Screening crystals of space group Cm by density of states near the Fermi level

This search covers 11 crystals of space group Cm. The goal is a density of states near the Fermi level of 0.12 states/eV per atom, within 0.01 states/eV per atom. Each candidate is calculated in turn with PBEsol in SIESTA. Previously calculated values of the volume per atom are shown below. Each row is one candidate.

```
candidate  volume per atom (Å³)
GePb4C3                   20.29
Ge3Sn2                    27.98
InB4Sb5                   20.76
Ta2V3CN4                   9.52
Ge3Sn5Pb2                 32.82
Cu4AgPt                   12.93
Si3Ge3Sn2                 24.87
SiC                       11.13
BiSbTe2S                  29.69
Si5GeC2                   15.28
NiCu4Ag                   12.07
```

Candidates are chosen with one trend in mind. In earlier results for crystals of space group Cm, those with a larger volume per atom mostly show a lower density of states near the Fermi level.

The first candidate is NiCu4Ag. Its density of states near the Fermi level comes out as 0.41 states/eV per atom. The value exceeds the target. The search moves to a larger volume per atom. BiSbTe2S has 29.69 Å³ and gives 0.15 states/eV per atom. The last two results, joined by a straight line, suggest a volume per atom of about 31.72 Å³. Ge3Sn5Pb2 is nearest among those left, at 32.82 Å³. It gives 0.12 states/eV per atom. This matches the target of 0.12 states/eV per atom within the tolerance. The search ends with this crystal.